**Finding the strain along [0001] under uniaxial stress that gives Mg4SiGeO8 (P3m1) the wanted effective hole mass**

The goal is an effective hole mass of 3.31 mₑ for Mg4SiGeO8 (P3m1), within 0.02 mₑ. We change the strain along [0001] under uniaxial stress and calculate the effective hole mass with PBEsol, using VASP 6.6.1. Pick the setting from this list: -1.6, -0.8, 0, +0.8 and +1.6 %. Other values cannot be run.

The first run is at +1.6 %. It gives 3.81 mₑ. Our first run took an end setting. The value came out too high. So we can only move in one direction. We try +0.8 % and get 3.66 mₑ. A straight line through the last two runs reaches the target at about −1.07 %. The nearest available setting is −0.8 %. It gives 3.44 mₑ. A straight line through the last two points crosses the target near −1.75 %. The closest setting we can run is −1.6 %. It gives 3.32 mₑ. This is close enough to 3.31 mₑ. We stop after four runs.